**Finding the strain along [001] under uniaxial stress that gives CaF2 (fluorite) a chosen mean nearest-neighbour distance**

At which strain along [001] under uniaxial stress does the mean nearest-neighbour distance of CaF2 (fluorite) come to 2.3934 Å, within 0.0005 Å? This is answered with MACE-MPA-0 in MACE. Runs are available only at -1, -0.5, 0, +0.5 and +1 %.

Starting at 0 %, the value is 2.3958 Å. So far the value is too high. It is known that stretching a crystal usually moves its atoms apart. The search therefore moves to -0.5 %, which gives 2.3935 Å. This lies close enough to the target of 2.3934 Å. The search stops after two runs.